The isotropic strain is varied until the shortest interatomic distance of SnO2 (rutile) lies within 0.004 Å of 1.989 Å. The shortest interatomic distance is obtained with LDA in the unnamed plane-wave code. Only the settings -3, -2.4, -1.8, -1.2, -0.6 and 0 % are available for calculation.

At 0 %, the first run yields 2.044 Å. The last result was too high. The relevant physical fact is that stretching the lattice lengthens the bonds. Accordingly, -1.2 % was chosen next. This run gave 2.015 Å.

A straight line through the last two runs reaches the target at about -2.28 %. The nearest available setting is -2.4 %, which gives 1.986 Å. This is within the tolerance. The search is complete.